## Searching crystals of space group F-43m for a chosen minimum direct gap

So here's the problem: of 12 crystals of space group F-43m, which one has a minimum direct gap of 2.539 eV, to within 0.100 eV? We'll compute the minimum direct gap one candidate at a time, with r2SCAN in VASP. One thing to keep in mind: the structures were relaxed beforehand with a different method, PBE. The mean atomic mass of every candidate is known in advance, so here it is.

```
candidate   mean atomic mass (u)
BeSO4                       17.5
ZrSiO4                      30.6
RbIO4                       46.1
RbNaTiF6                    30.0
MgZnIn4O8                   48.4
TiSiO4                      23.3
CsRbHfCl6                   67.7
HfSiO4                      45.1
CaZrHfPbO6                  61.3
SnSiO4                      35.1
MgAl4CdO8                   26.6
TiGeO4                      30.7
```

For crystals of space group F-43m, the mean atomic mass and the minimum direct gap have mostly moved in opposite directions in earlier results: a higher mean atomic mass, a smaller minimum direct gap. That tells us where to look next. The first candidate is SnSiO4, which gives 3.486 eV. Too high. We go to a higher mean atomic mass and take RbIO4, whose mean atomic mass is 46.1 u. That gives 2.962 eV. The value is above the target, so we move to MgZnIn4O8, with its higher mean atomic mass of 48.4 u. It gives 2.040 eV. We've now done three runs, and it's worth stepping back. The pattern in the results, together with the search rule, points to a mean atomic mass between 46.1 u and 48.4 u. When we check the candidates we haven't run yet, none of them has a value there. So we stop here without a match, and the closest result remains 2.962 eV for RbIO4.